There are 10 crystals that contain sulfur to choose from. The aim is a band gap of 3.2 eV, within 0.1 eV. Candidates are calculated one after the other with HSE06@PBE in GPAW 26.7.0. The crystal structures had been relaxed beforehand with a different method, LDA.

For every candidate, the mean atomic mass is known beforehand. The following table gives it.

```
candidate            mean atomic mass (u)
Zn5Hg3S8 (Pm)                       74.07
Mg3ZnS4 (P4/mmm)                    33.32
K2PtS2 (Immm)                       67.48
Na3PS4 (P-42_1c)                    28.52
ZrHf3S8 (C2/m)                      73.60
MgZnSeS (P3m1)                      50.18
CsHgSbSe2S (Cmc2_1)                107.54
Mg2ZrSnS2O4 (I4/m)                  38.67
K2PtSeS (Pmmn)                      76.86
CdZnS2 (P-4m2)                      60.48
```

Among crystals that contain sulfur, a higher mean atomic mass mostly goes with a smaller band gap. Earlier results show this. We use it to choose the next candidate.

Mg3ZnS4 is the first candidate. It gives a band gap of 2.1 eV. The value is too low. We therefore choose a crystal with a lower mean atomic mass. That crystal is Na3PS4, with 28.52 u. It gives 3.2 eV. This is within the tolerance of the target. This crystal is the one we were looking for.